The aim was to find, among 10 crystals that contain bismuth, one whose density of states near the Fermi level is 0.386 states/eV per atom to within 0.010 states/eV per atom, calculating candidates one after another with MS2 in VASP.

The table gives the known mean atomic mass of every candidate.

| candidate | structure | mean atomic mass (u) |
|---|---|---|
| BiSb | NiAs type | 165.37 |
| PdBi | NiAs type | 157.70 |
| PtBi | NiAs type | 202.03 |
| CuBiH4 | R-3m | 46.09 |
| Li2PbBiN | P4mm | 88.81 |
| BiSb | zinc blende | 165.37 |
| In2Bi | antifluorite | 146.21 |
| Li2PbBiSb | P4mm | 110.36 |
| Y4BiAsO4 | C2/m | 70.35 |
| Li2PbBiP | P4mm | 92.21 |

For crystals that contain bismuth, earlier results show a higher density of states near the Fermi level mostly where the mean atomic mass is higher, so this trend guides the search. We started with CuBiH4, which gives 0.246 states/eV per atom. Too low, so a higher mean atomic mass was needed next. Li2PbBiN, with a mean atomic mass of 88.81 u, yields 0.106 states/eV per atom. The result for Li2PbBiN moved away from the target, against the rule of thumb, so the mean atomic mass is clearly not all that counts. We continued the search nonetheless. Since the result is too low, we chose BiSb (NiAs type), whose mean atomic mass is higher at 165.37 u, and obtained 0.454 states/eV per atom. A linear estimate from the last two results points to a mean atomic mass of about 150.41 u. Among those left, In2Bi (146.21 u) is closest, with a result of 0.651 states/eV per atom. Against the rule of thumb, In2Bi took the value further from the target, which shows that the mean atomic mass alone does not decide the outcome. The search went on. Since the result is too high, we chose Li2PbBiP, whose mean atomic mass is lower at 92.21 u, and obtained 0.387 states/eV per atom. This lies within the tolerance around the target of 0.386 states/eV per atom, so this crystal is the one sought, found after five runs.